This section asks which thickness of a film with (100) faces gives CuAsS (Pnma) an ionisation energy of 4.344 eV, within 0.006 eV, and answers it with PBE calculations in the unnamed plane-wave code. Calculations can be done at 5.7, 11.4, 17.1 and 22.9 Å and at no other setting.

At 5.7 Å, the first run gives 4.467 eV.
A value that is too high at the outermost setting leaves a single direction open. The search therefore continues with 17.1 Å and obtains 4.346 eV.
That meets the target: at 17.1 Å the value is 4.346 eV, after two runs.